This memo records a search for the strain along [1-100] under uniaxial stress at which TiS2 (CdI2 type) reaches a maximum zone-centre phonon frequency without LO shift of 401.84 cm⁻¹, give or take 0.80 cm⁻¹. All runs use LDA in CP2K. I can run the calculation at -2.4, -1.2, 0, +1.2 and +2.4 % and at no other setting.

The first run, at 0 %, gives 394.14 cm⁻¹.

The result lies below the target. To see which way the value moves, I made a second run at +2.4 %. It comes out at 386.05 cm⁻¹.

The straight line through the last two results meets the target at about -2.3 %. At -2.4 %, the closest setting, the result is 401.79 cm⁻¹.

This is close enough to the target of 401.84 cm⁻¹, and the search ends after three runs.